Minimum direct gap among crystals of three elements

Our aim was to find a candidate among 9 crystals of three elements with a minimum direct gap within 0.20 eV of 5.61 eV. The calculations were done one crystal at a time in VASP 6.6.1 with r2SCAN. All crystal structures come from an earlier relaxation with LDA. The known mean atomic mass values of the candidates are these:

| candidate | structure | mean atomic mass (u) |
|---|---|---|
| AlB5N6 | Cm | 13.8 |
| Si4GeSn5 | Imm2 | 77.9 |
| LuNbO4 | P-4m2 | 55.3 |
| HfSnO4 | Cmmm | 60.2 |
| Ge5Te4S | Cm | 90.6 |
| ZrGeO4 | I-4m2 | 38.0 |
| Li7TaO6 | R3 | 23.3 |
| Fe3RuSi4 | R3 | 47.6 |
| NaSnP | P6_3mc | 57.6 |

Earlier results for crystals of three elements show that those with a higher mean atomic mass mostly have a smaller minimum direct gap. We used this to guide which candidate to try.

1. First we calculated HfSnO4: 3.17 eV.
2. The value is below the target, so we picked ZrGeO4, which has a lower mean atomic mass (38.0 u). Its result is 4.26 eV.
3. This is lower than we want, so we went to Li7TaO6, whose mean atomic mass of 23.3 u is lower. We get 5.34 eV.
4. Drawing a straight line through the two latest results, we expect the target near a mean atomic mass of 19.6 u. The closest remaining candidate is AlB5N6 at 13.8 u, which gives 6.16 eV.

That is where we had to stop. Our results and the search rule point to a mean atomic mass somewhere between 13.8 u and 23.3 u, and none of the candidates left on the list sits in that range. Li7TaO6 came closest, with 5.34 eV.